A search among crystals of space group I-4 for a given formation energy

The formation energy of 10 crystals of space group I-4 is not yet known. One with -0.493 eV/atom, within 0.090 eV/atom, is wanted. They are calculated one at a time with r2SCAN in the unnamed code.

The candidates and their volumes per atom from earlier calculations are listed in the table.

```
candidate	volume per atom (Å³)
AlGaCuSe4	23.434
ZnSiPbSe4	29.047
CdCuAgGeTe4	30.373
GaPO4	14.869
BAsO4	11.424
AlPO4	15.366
Na2AlGaS4	22.614
Sc2TaBiO8	11.357
BPO4	10.509
BeAg2GeS4	19.757
```

Among crystals of space group I-4, those with a larger volume per atom mostly have a higher formation energy. Earlier results show this. The search uses it. CdCuAgGeTe4 goes first and gives -0.219 eV/atom. The result is above the target, so a crystal with a smaller volume per atom comes next. This is ZnSiPbSe4, with 29.047 Å³. Its result is -0.525 eV/atom. This is the crystal sought. The search took two runs.